Using PBE in FLEUR, we searched for the biaxial strain in the (001) plane giving a band gap of 0.237 eV for Pb3SeS2 (I4/mmm), to within 0.008 eV. All structures had first been relaxed with PBEsol. Only the settings -1, -0.5, 0, +0.5 and +1 % were accessible to the calculations.

A first run at 0 % gave 0.254 eV.

Too high, with no direction known from one run: the next run was at +0.5 % and gave 0.288 eV.

Since the step had gone in the wrong direction, we tried -0.5 % on the other side and obtained 0.216 eV.

Between the neighbouring settings -0.5 % and 0 % the result passed the target of 0.237 eV, but both values were outside the tolerance. We therefore recorded 0 %, whose value of 0.254 eV was closest, and noted that a straight line between the two results reached the target at about -0.22 %.